### A search over share of Ga replaced by Tl for a chosen lattice parameter a of GaCuSe2 (I-42d)

The aim was to find the share of Ga replaced by Tl at which the lattice parameter a of GaCuSe2 (I-42d) reached 5.631 Å, within 0.003 Å. This was done with r2SCAN calculations in the unnamed plane-wave code. Runs were possible at 0, 6.25, 10 and 25 % and at no intermediate or further settings.

A first run was made at 6.25 % and gave 5.624 Å. Too low a value had been obtained, and with only one run the direction was unclear. At 0 %, the second run gave 5.608 Å. Drawing a straight line through the last two results placed the target near 9.0 %. The closest setting available was 10 %, and it gave 5.631 Å. The result lay within the tolerance of the target, so the search for 5.631 Å was complete after three runs.